Among 9 crystals of space group P3m1 that contain sulfur, we look for one with a minimum optical phonon frequency of 49.71 cm⁻¹, within 1.00 cm⁻¹, calculating the minimum optical phonon frequency with PBEsol in GPAW 26.7.0 for one candidate at a time.

We start from the volume per atom values of the candidates, which earlier calculations have already provided.

\begin{tabular}{lr}
\hline
candidate & volume per atom (Å³) \\
\hline
ZnCd2SeS2 & 23.8 \\
LiGaS2 & 20.0 \\
CdCuS2 & 20.4 \\
MgZn3S4 & 20.0 \\
MnCdS2 & 22.9 \\
LiInS2 & 22.5 \\
Hg4TeS3 & 27.7 \\
Mn2TeS & 25.1 \\
LiAlS2 & 19.7 \\
\hline
\end{tabular}

Among crystals of space group P3m1 that contain sulfur, a larger volume per atom has mostly gone together with a lower minimum optical phonon frequency in earlier results. This trend guides which candidate we try next.

The search starts with LiInS2, which gives 55.18 cm⁻¹. This is too high, so we turn to a crystal with a larger volume per atom: ZnCd2SeS2, whose volume per atom is 23.8 Å³. It gives 35.59 cm⁻¹. The last two results, joined by a straight line, suggest a volume per atom of about 22.9 Å³. Among the remaining crystals, MnCdS2 with 22.9 Å³ is closest. Its result is 49.16 cm⁻¹. This is close enough to 49.71 cm⁻¹ to satisfy the tolerance, and we take this crystal as the result.